# Finding a crystal with a chosen formation energy among crystals that contain yttrium

The formation energy of 13 crystals that contain yttrium is to be calculated with PBE in CP2K, one candidate at a time, until one meets −0.904 eV/atom within 0.100 eV/atom. The volume per atom of each candidate is known from earlier calculations and is listed in the following table.

```
candidate	structure	volume per atom (Å³)
YGa7P8	P3m1	22.1
LuYSi2O7	C2	13.1
NaYPd10	P6/mmm	18.3
Y2Si2O7	C2/m	13.3
YV2InO8	I-4	11.8
LaYGa2O6	P-3m1	13.7
YAlIn2N4	P3m1	15.4
YRu2Si2	I4/mmm	16.8
YNi	Pnma	20.3
YPd3I2N2	Cc	23.3
Y2AlGa2InN6	P1	14.2
YTaSi2O8	I-4m2	11.2
YTaO4	P2_1/c	13.2
```

Among crystals that contain yttrium, a larger volume per atom has mostly gone with a higher formation energy in earlier results, which helped direct the search. For the first candidate, YTaSi2O8, the calculation gives −2.939 eV/atom. Since the result lies below the target, we turn to a crystal with a larger volume per atom, namely NaYPd10 (18.3 Å³), which yields −0.247 eV/atom. A linear estimate from the last two results places the target near a volume per atom of 16.6 Å³, so we take YRu2Si2, the closest remaining candidate at 16.8 Å³, which yields −0.878 eV/atom. This is the crystal that was sought, and the search ends here.